The task is to find the strain along [001] under uniaxial stress that gives CoNi6Cu (P4/mmm) a transverse strain of 0.28 % within 0.06 %. Each run is a PBEsol calculation in VASP 6.6.1. Only -1.6, -0.8, +0.8 and +1.6 % are available as settings for the runs.

The first run, at -1.6 %, gives 0.60 %.

So far the value is too high. The next setting follows from the fact that a crystal that is stretched in one direction usually shrinks across it, which points to +0.8 %. Its result is -0.28 %.

From the last two runs, a linear estimate lands at about -0.73 %. At -0.8 %, the closest setting available, the result is 0.30 %.

That result is within the tolerance of the target, which ends the search.